Task: set the share of Pb replaced by Ba so that the mean nearest-neighbour distance of Pb2SO5 (C2/m) is 1.8341 Å, within 0.0007 Å. Method: PW91. Program: SIESTA. The choice of setting is limited to 0, 25, 50, 75 and 100 %.

Start at 50 %. The run gives 1.8357 Å. The result lies above the target. A second run at 0 % is needed to find the direction. It gives 1.8314 Å. From the last two runs, a straight line puts the target at about 31 %. At 25 %, the closest setting, the run gives 1.8340 Å. This is close enough. The search stops.